# Search of crystals of space group C2/c that contain oxygen for a set value of band gap

A band gap of 1.9 eV, to within 0.2 eV, is sought among 8 crystals of space group C2/c that contain oxygen. Each candidate in turn is calculated with r2SCAN+rVV10 in VASP 6.6.1. Earlier calculations provide the volume per atom of every candidate, as listed in the following table.

```
candidate  volume per atom (Å³)
Hg2MoO4                    16.1
Hg2WO4                     16.1
FeO4                       12.3
CrHg2O4                    16.1
RuO4                       14.1
LiMgBO3                     8.9
NaMgBO3                     9.7
OsO4                       14.7
```

For crystals of space group C2/c that contain oxygen, previous results indicate that the volume per atom and the band gap tend to move in opposite directions, a larger volume per atom mostly accompanying a smaller band gap. The next candidate is chosen with this in mind. The first candidate is LiMgBO3, with a band gap of 5.5 eV. The result is above the target, which points to a crystal with a larger volume per atom. OsO4, whose volume per atom is 14.7 Å³, gives 3.4 eV. Too high, so the search moves to a larger volume per atom. Hg2MoO4, at 16.1 Å³, yields 1.8 eV. This is the crystal sought, as its value is close enough to 1.9 eV.